## Which biaxial strain in the (001) plane gives Ti3NiSi4 (Pm) the wanted mean nearest-neighbour distance

We search for the biaxial strain in the (001) plane that brings the mean nearest-neighbour distance of Ti3NiSi4 (Pm) to 2.4424 Å, with a tolerance of 0.0020 Å. Each run uses PBE in SIESTA. Only the settings -1, 0, +1 and +2 % are available for runs.

The search begins at 0 %, with a result of 2.4548 Å.
So far the result is too high. We know that stretching a crystal usually moves its atoms apart. This points to −1 % as the next setting, which gives 2.4428 Å.
This falls within the tolerance. The search is complete after two runs.